The question is at which biaxial strain in the (001) plane the volume per atom of Li8S3O (Pm-3m) reaches 13.699 Å³, within 0.030 Å³. Calculations with PBE in VASP are used to answer it. It should be recorded that runs were possible at 0, +0.75, +1.5 and +2.25 % and at no other settings.

A first calculation was made at +1.5 %. It gave 13.855 Å³. The present result is too high, and because stretching a crystal usually gives it more volume, the appropriate side of the range is clear. The next run, at 0 %, returned 13.518 Å³. A linear estimate from the last two results places the target near +0.81 %. The run at +0.75 %, the closest setting available, gave 13.686 Å³. The result agrees with the target of 13.699 Å³ within the tolerance, so no further runs are needed. The search took three runs.